Using Quantum ESPRESSO 7.5 and PBE, we search for the biaxial strain in the (0001) plane at which Ta2Nb3C5 (R-3m) reaches a mean nearest-neighbour distance of 2.224 Å within 0.001 Å. Calculations are available only at the following settings: -1, -0.5, 0, +0.5 and +1 %.

We begin at 0 % and obtain 2.233 Å. The value so far is too high. Because stretching a crystal usually moves its atoms apart, the next setting should lie on the side this indicates, so we try −0.5 %. It gives 2.229 Å.

Fitting a straight line to the last two results puts the target at roughly −1.12 %. Running at −1 %, the nearest setting, gives 2.224 Å. This is within the tolerance, so the search ends.